### Selecting from crystals of space group Pmmn by formation energy

Using SevenNet-0 in SevenNet 0.13.0, candidates from 9 crystals of space group Pmmn are calculated one after another to find a formation energy of -1.3500 eV/atom, within 0.0700 eV/atom. Each candidate's mean atomic mass, known beforehand, appears in the table below.

```
candidate,mean atomic mass (u)
BaSrO4,48.2
AlCu3,54.4
Cu3Ge,65.8
HfTiN2,63.6
NiPd2Sn,97.6
Ti2CN,30.4
NiPd,82.6
ZnSnO2,54.0
TaNi3,89.3
```

Among crystals of space group Pmmn, a higher mean atomic mass has mostly gone with a higher formation energy in earlier results. The choice of candidates follows this trend. A first calculation, for Cu3Ge, yields a formation energy of -0.0108 eV/atom. This is too high, so a crystal with a lower mean atomic mass is next: Ti2CN, with 30.4 u. It gives -1.3960 eV/atom. With this result, the crystal sought has been found.